### Setting the lattice parameter a of PbTe (rock salt) through adjustment of the share of Te replaced by S

Using VASP 6.6.1 with PBEsol, a series of runs is made to locate the share of Te replaced by S at which the lattice parameter a of PbTe (rock salt) matches 6.0563 Å to within 0.0300 Å. The available runs are restricted to 0, 25, 50, 75 and 100 %.

At 0 %, the starting point, the result is 6.4420 Å. Next is 50 %, which gives 6.2009 Å. It was chosen because the first run, at an extreme of the range, gave a value above the target, so only one side of the range was left to search.

The last two points, joined by a straight line, meet the target at around 80 %. Taking the nearest available setting, 75 %, the result is 6.0573 Å. The target is reached to within tolerance, and the search ends.